# Determination of the biaxial strain in the (001) plane at which LiMg14BiO16 (P4/mmm) attains a specified volume per atom

A value of the biaxial strain in the (001) plane is sought for which LiMg14BiO16 (P4/mmm) has a volume per atom of 10.19 Å³, within 0.03 Å³. The volume per atom is calculated with PET-OMat-S using UPET 0.3.1. Only the settings -2, -1, 0, +1 and +2 % can be used for runs.

The search is begun at 0 %, where 10.27 Å³ is found. The current value being too high, the next setting is taken on the side indicated by the fact that stretching a crystal usually gives it more volume. At -1 %, 10.14 Å³ is found. The search ends without a suitable setting. The neighbouring settings -1 % and 0 % give results on either side of the target, 10.19 Å³, and both lie outside the tolerance. The nearest result, 10.14 Å³, belongs to -1 %. Linear interpolation places the target at about -0.6 %.